Crystals that contain nitrogen: search for a prescribed mean nearest-neighbour distance

The aim is to identify which of 12 crystals that contain nitrogen has a mean nearest-neighbour distance of 2.035 Å, within 0.010 Å. The mean nearest-neighbour distance is calculated for one candidate at a time, using PBEsol in VASP 6.6.1. The following table lists the candidates and their known mean atomic mass.

\begin{tabular}{lrr}
\hline
candidate & structure & mean atomic mass (u) \\
\hline
ZrNbN & P3m1 & 66.05 \\
Ta2Cr2CN3 & C2/m & 64.99 \\
YScB2N4 & P4/mmm & 26.44 \\
As4N3F3 & C2/m & 39.87 \\
Sc3Hf2N3O4 & Immm & 49.82 \\
Ti5Mo2C3N4 & Imm2 & 37.38 \\
GaIn5As3N3 & P3m1 & 75.88 \\
Zr2MoN3 & Immm & 53.40 \\
In3PN2 & P3m1 & 67.24 \\
Re3S3N2 & P-62m & 85.35 \\
GaAl3N4 & Cm & 25.84 \\
CrWCN & P3m1 & 65.46 \\
\hline
\end{tabular}

For crystals that contain nitrogen, previous results indicate that the mean nearest-neighbour distance is mostly larger where the mean atomic mass is higher. The next candidate is chosen on this basis. For GaIn5As3N3, the first crystal considered, the calculation gives 2.491 Å. Being above the target, this result points to a crystal with a lower mean atomic mass. YScB2N4, whose mean atomic mass is 26.44 u, gives 1.879 Å. From the last two results, a linear estimate indicates a mean atomic mass of approximately 39.04 u. The next candidate is therefore As4N3F3 (39.87 u), with the result 2.037 Å. With this result the search is complete after three runs. The crystal matches 2.035 Å within the tolerance.